# Search over biaxial strain in the (001) plane for a chosen volume per atom of LaSF (P4/nmm)

I looked for the biaxial strain in the (001) plane that gives LaSF (P4/nmm) a volume per atom of 18.06 Å³, allowing 0.01 Å³ either way. The calculations use LDA in CP2K 2026.2. The available runs cover -0.5, 0, +0.5 and +1 % and nothing in between.

I start at +1 % and get 18.32 Å³. At this point the value was too high, and it is known that stretching a crystal usually gives it more volume. Following that, I tried 0 %, which gave 18.15 Å³.

From a straight line through the last two runs I expect the target near −0.53 %, so I go to −0.5 %, the closest available. The result is 18.07 Å³. That is close enough, so no further runs were needed.